The mean nearest-neighbour distance of crystals that contain tin: picking a crystal that meets a target

Let us find, among 15 crystals that contain tin, one whose mean nearest-neighbour distance is 2.85 Å within 0.05 Å. We calculate the candidates one by one with PBEsol in VASP 6.6.1. To guide the choice, we use the mean atomic mass, which is known for all candidates:

| candidate | mean atomic mass (u) |
|---|---|
| ErHgSn (half-Heusler) | 162.2 |
| TiSn3Se4S4 (C2/m) | 70.7 |
| SiSnC2 (P-4m2) | 42.7 |
| SrSnO3 (Imma) | 50.9 |
| Si5Ge4Sn (R3m) | 55.0 |
| Si3Ge3Sn2 (R3m) | 67.4 |
| KGaSnO4 (P6_3) | 41.6 |
| GeSn5C4 (P3m1) | 71.4 |
| Zn2AgSn (F-43m) | 89.3 |
| Ge3SnTe4 (R-3m) | 105.9 |
| Cs3Sn2PbBr9 (P-3m1) | 104.2 |
| NiCuAgSn (Pmm2) | 87.2 |
| Sc3GeSn (Pm-3m) | 65.2 |
| In3Sn2 (Fmmm) | 116.4 |
| SnPb3S4 (P4/mmm) | 108.6 |

Earlier results for crystals that contain tin show that those with a higher mean atomic mass mostly have a larger mean nearest-neighbour distance. We use this to guide the choice.

As a first try we take GeSn5C4. The calculated mean nearest-neighbour distance is 2.23 Å.

This is too low, so a crystal with a higher mean atomic mass is chosen next: SnPb3S4, with a mean atomic mass of 108.6 u. It gives 2.91 Å.

Using a linear estimate through the last two points, we aim for a mean atomic mass of about 105.3 u. That leads us to Ge3SnTe4, with 105.9 u, and the result is 2.98 Å.

So Ge3SnTe4 did not behave as the rule of thumb predicts. The mean atomic mass does not tell the whole story, but we continue the search. Since the result exceeds the target, the next candidate has a lower mean atomic mass. This is Zn2AgSn (89.3 u), which gives 2.88 Å.

This crystal meets the target, and we have found it after four runs.